Setting the lattice parameter a of NiPt3Si4 (Pm) by adjusting the share of Si replaced by Sb

The aim is to find the share of Si replaced by Sb giving NiPt3Si4 (Pm) a lattice parameter a of 5.55 Å, accurate to 0.01 Å. Each run is a PBEsol calculation in VASP. The set of possible runs is fixed: 0, 6.25, 12.5 and 25 %.

A first calculation at 25 % yields 5.70 Å.

The first run used the setting at one end of the range, and its value came out too high. That leaves only the settings on one side, so 12.5 % is tried next. It gives 5.55 Å.

This meets the target of 5.55 Å within the tolerance, so no further runs are needed.